To find which of 14 crystals of three elements came to a minimum direct gap of 2.201 eV, within 0.100 eV, candidates were calculated singly in VASP 6.6.1 with HSE06. All crystals were taken in structures that had already been relaxed with rev-vdW-DF2.

The candidates are listed below with their known mean atomic mass.

```
candidate,structure,mean atomic mass (u)
ScHO2,Cmc2_1,19
CoIrCl6,C2,58
MoTeSe,P-6m2,101
Ge4TeSe3,P4mm,82
Pb2TeSe,P4/mmm,155
HfSeS,P3m1,97
Lu2Ge2Te5,P-3m1,126
MnBiS3,C2/m,72
CdPSe3,R-3,76
AlBN2,Cmm2,16
AlSiS,R-3m,29
CdZnS2,P-6m2,60
ZrPtSe4,P2_1/m,100
PbBi2Se4,R-3m,134
```

For crystals of three elements, earlier results indicated that the minimum direct gap was mostly smaller where the mean atomic mass was higher. This rule guided the search.

The search began with CdZnS2, which gave 0.533 eV. The result was too low, so a crystal with a lower mean atomic mass was taken next: AlBN2, whose mean atomic mass is 16 u. It gave 3.635 eV. From the last two results, a straight line gave a mean atomic mass of about 36 u for the target. AlSiS, at 29 u, was the nearest remaining crystal and gave 2.191 eV. The search ended here, since this was the crystal that had been sought.